The aim is to find, among 9 crystals of space group Pmc2_1, a crystal whose longitudinal speed of sound is 4.479 km/s within 0.050 km/s. We calculate one candidate after another, using MACE-MPA-0 in MACE. From earlier calculations, the volume per atom of each candidate is already known, and the table below lists these values.

| candidate | volume per atom (Å³) |
|---|---|
| TaInSeS | 23.08 |
| ZrHfSiC | 14.45 |
| CrRuAs2 | 15.21 |
| AlBPN | 11.99 |
| ScTaGa2Pt2 | 16.62 |
| CoPtSi2 | 13.44 |
| ScTaGa2Pd2 | 16.67 |
| ZrIr2MoSi2 | 15.12 |
| PdPtSiGe | 15.78 |

To choose the next candidate, we rely on a trend seen in earlier results for crystals of space group Pmc2_1: a larger volume per atom mostly comes with a lower longitudinal speed of sound.

AlBPN goes first, with a longitudinal speed of sound of 7.649 km/s.

Too high, so we move to a larger volume per atom and try TaInSeS (23.08 Å³). Its result is 3.205 km/s.

The value is too low. ScTaGa2Pd2 has a smaller volume per atom, namely 16.67 Å³, so it comes next, giving 4.503 km/s.

With 4.503 km/s, ScTaGa2Pd2 meets the target of 4.479 km/s, and the search ends after three runs.